# Finding a crystal with a given maximum zone-centre phonon frequency without LO shift among crystals of space group P-6m2 that contain tin

Which of 13 crystals of space group P-6m2 that contain tin has a maximum zone-centre phonon frequency without LO shift of 120.86 cm⁻¹, within 20.00 cm⁻¹? We calculated the maximum zone-centre phonon frequency without LO shift one candidate at a time with MACE-MPA-0 in MACE 0.3.16. For each candidate the mean atomic mass was known beforehand, as the table shows.

| candidate | mean atomic mass (u) |
|---|---|
| Fe3W3Sn2 | 119.56 |
| Sc2CoSnO6 | 36.35 |
| Fe2SnPb | 109.40 |
| In2AuSn | 136.33 |
| Na2SnPbO4 | 54.49 |
| Ru4GeSn | 99.27 |
| In2Ni3Sn | 87.40 |
| CuAuSn2 | 124.48 |
| Co4GeSn | 71.18 |
| Cu3Au3Sn2 | 127.37 |
| Na2GeSnO4 | 37.66 |
| Ni3Cu3Sn2 | 75.52 |
| Li2SnPbO4 | 50.47 |

Since crystals of space group P-6m2 that contain tin with a higher mean atomic mass have mostly shown a lower maximum zone-centre phonon frequency without LO shift in earlier results, the candidates are chosen with this in mind.

The search began with CuAuSn2, with a result of 202.79 cm⁻¹.

The value is above the target, and the next candidate therefore has a higher mean atomic mass. For In2AuSn, with 136.33 u, the result is 113.07 cm⁻¹.

The target, 120.86 cm⁻¹, is thus matched within the tolerance, and the search ends with this crystal after two runs.